I looked for a crystal among 9 crystals of two elements with a mean nearest-neighbour distance of 1.956 Å, give or take 0.030 Å. Each candidate was calculated in turn with SCAN in VASP. The table below lists the mean atomic mass of each candidate, which was already known.

| candidate | structure | mean atomic mass (u) |
|---|---|---|
| AlNi | P2_13 | 43 |
| LaS | rock salt | 85 |
| NiC | Cmcm | 35 |
| ZrSi | rock salt | 60 |
| CdPt3 | Cu3Au type | 174 |
| ZnN | zinc blende | 40 |
| NiMo3 | Cu3Au type | 87 |
| TaAg | Cmmm | 144 |
| TaMo | CsCl type | 138 |

In earlier results for crystals of two elements, the mean nearest-neighbour distance is mostly larger when the mean atomic mass is higher. This trend guides the choice. For LaS, the first one I calculated, the mean nearest-neighbour distance is 2.938 Å. Since the result is above the target, I picked NiC, with a lower mean atomic mass of 35 u. Its result is 1.684 Å. Linear estimate: mean atomic mass of about 46 u. Nearest candidate left: AlNi (43 u), result 2.399 Å. Above the target, so I went to a lower mean atomic mass. ZnN (40 u) gives 1.959 Å. This crystal is the match, and the search is finished after four runs.